Search over the pressure for a target mean nearest-neighbour distance of Mg3ZnO4 (Pm-3m)

Calculations with PBE+D4 in CP2K were used to establish the pressure at which Mg3ZnO4 (Pm-3m) attained a mean nearest-neighbour distance of 2.098 Å, with a tolerance of 0.004 Å. The grid of settings comprised 0, 5, 10, 15 and 20 GPa only.

The initial setting was 0 GPa, giving 2.138 Å.

The result was too high. It is known that pressure usually brings the atoms closer together. The search therefore moved to 10 GPa, and this run gave 2.098 Å.

This lay close enough to the target of 2.098 Å, and the search stopped after two runs.